Calculations with PET-OMAD-S in UPET are used to determine the biaxial strain in the (110) plane at which ScS (rock salt) has a strain normal to the plane of −0.56 %, within 0.10 %. Runs can be carried out at -1.5, -0.75, +0.75 and +1.5 %, and at no other settings.

Starting at +1.5 %, the calculation returns −1.11 %. As the result is too low and a crystal that is stretched in a plane usually gets thinner across it, the search moves to −0.75 %. That run gives 0.58 %. The last two runs, joined by a straight line, point to roughly +0.77 %. Since +0.75 % is the nearest setting available, it is calculated next and gives −0.55 %. This lies within the tolerance, and the search ends.